**Screening crystals that contain aluminium for a target effective electron mass**

Among 11 crystals that contain aluminium, a crystal is sought whose effective electron mass equals 0.543 mₑ to within 0.010 mₑ. Candidates are calculated one after the other with LAK in VASP 6.6.1. All values refer to crystal structures that had been relaxed with r2SCAN in an earlier step. For each candidate, the minimum direct gap has been obtained in earlier calculations. These values are as follows.

```
candidate   structure  minimum direct gap (eV)
SrZrAl2O6       I-42m                    3.317
GaAlN2             Cm                    3.914
LaYAl2O6       P4/mmm                    4.226
AlGaCdTe4         I-4                    2.256
Al3InSb2P2        R3m                    1.173
Al8As5P3           P2                    2.183
Hf2Al3C2N3       Imm2                    0.755
AlNO4          P3_121                    6.620
GaAlAs2            Cm                    1.815
Al4GeO8          C2/m                    5.080
AlIn2BN4          I-4                    2.144
```

In earlier results for crystals that contain aluminium, the minimum direct gap and the effective electron mass mostly rise together: a larger minimum direct gap goes with a larger effective electron mass. This is used to select candidates. The first crystal calculated is GaAlAs2, with the result 0.198 mₑ. With the value too low, GaAlN2 is chosen next for its larger minimum direct gap of 3.914 eV. Its result is 0.271 mₑ. This is too low, so a crystal with a larger minimum direct gap is taken next: Al4GeO8, whose minimum direct gap is 5.080 eV. It gives 0.428 mₑ. A straight line through the last two results puts the target at a minimum direct gap of about 5.934 eV. Of those left, AlNO4 comes nearest (6.620 eV), and it gives 0.543 mₑ. Having reached the target after four runs, the search ends with this crystal.